**Search over biaxial strain in the (0001) plane for a chosen volume per atom of Al4GaInN6 (P3m1)**

Runs with PET-OMat-S in UPET are used to find the biaxial strain in the (0001) plane at which Al4GaInN6 (P3m1) reaches a volume per atom of 11.65 Å³. A deviation of up to 0.02 Å³ is accepted. Calculations are available only at -0.75, 0, +0.75 and +1.5 %.

Run 1 is at -0.75 % and gives 11.52 Å³. A result that is too low calls for a change of setting. The change is chosen because stretching a crystal usually gives it more volume. +0.75 % is taken next. It yields 11.79 Å³.

A linear estimate from the last two runs puts the target near -0.03 %. The closest setting that can be used is 0 %. The run there gives 11.66 Å³. The target of 11.65 Å³ is reached within the tolerance. The search ends after three runs.